Here, MACE-MPA-0 calculations in MACE 0.3.16 locate the pressure that gives Mg2ZnO3 (Pmmm) a lattice parameter b of 4.262 Å to within 0.002 Å. Runs are possible at 0, 1.5, 3, 4.5 and 6 GPa only.

At 6 GPa, the first calculation gives 4.237 Å. The current value is too low. It is known that pressure usually shortens the lattice parameters. This points the search to 4.5 GPa, and the run there gives 4.249 Å. A linear estimate from the last two runs puts the target near 2.9 GPa. The run at 3 GPa, the closest setting available, gives 4.261 Å. With this result inside the tolerance, the search concludes after three runs.